Setting the longitudinal speed of sound of YNiSb (half-Heusler) by means of share of Ni replaced by Pt

This section looks for the share of Ni replaced by Pt that gives YNiSb (half-Heusler) a longitudinal speed of sound of 4.57 km/s, within 0.03 km/s. All runs use r2SCAN+rVV10 in the unnamed plane-wave code. Calculations are available only at 0, 25, 50, 75 and 100 %.

A first calculation at 0 % yields 5.10 km/s. The first run used an extreme setting. Its value was too high. Only settings on one side remain. The next run uses 25 %. It gives 4.85 km/s. By a straight line through the last two results, the target lies at about 53 %. Of the available settings, 50 % is nearest. It yields 4.66 km/s. The value moved toward the target but did not reach it. A run further on, at 100 %, gives 4.39 km/s. A straight line through the last two runs reaches the target at about 67 %. The nearest available setting is 75 %. It gives 4.51 km/s. 50 % and 75 % are neighbouring settings. The target of 4.57 km/s lies between their results. Neither result is within the tolerance. The closer one is 75 %, with 4.51 km/s. A straight line between the two results reaches the target at about 65 %.